# Screening single layers that contain sulfur for a chosen electron affinity

Among 9 single layers that contain sulfur, we look for an electron affinity of 3.793 eV within 0.060 eV. Candidates are run one after another, with rSCAN in VASP 6.6.1. All crystal structures had been relaxed with PBE+D3(BJ) before these calculations. The table lists the band gap of each candidate from earlier calculations.

```
candidate  band gap (eV)
Sn2Se3S              1.0
GaInSeS              1.8
MoS2                 1.9
SnS2                 1.9
ZrSnS4               0.6
WS2                  2.0
GaS                  2.9
ZrS2                 1.4
Zr2Hf3S10            1.4
```

In single layers that contain sulfur, a smaller electron affinity mostly goes with a larger band gap, according to earlier results. This guides the search.

First candidate: ZrSnS4, with 6.334 eV. This is too high, so we pick a crystal with a larger band gap: GaS, at 2.9 eV. It gives 3.761 eV. This crystal is the one we were looking for.